The question is which biaxial strain in the (100) plane gives SnSiO4 (Cmmm) a band gap of 2.7 eV, within 0.1 eV. Runs at several settings with LDA in the unnamed plane-wave code answer it. For reference, the available settings are -1.6, -0.8, 0, +0.8 and +1.6 %, and no others.

The search starts at +0.8 %, with a result of 2.3 eV. Since the result is too low and the direction is not yet known, the next run is at +1.6 %. It yields 2.2 eV.

A linear estimate from the last two runs puts the target near −2.40 %. The closest setting that can be used is −1.6 %, and it gives 2.7 eV. This falls within the tolerance, so the search is complete.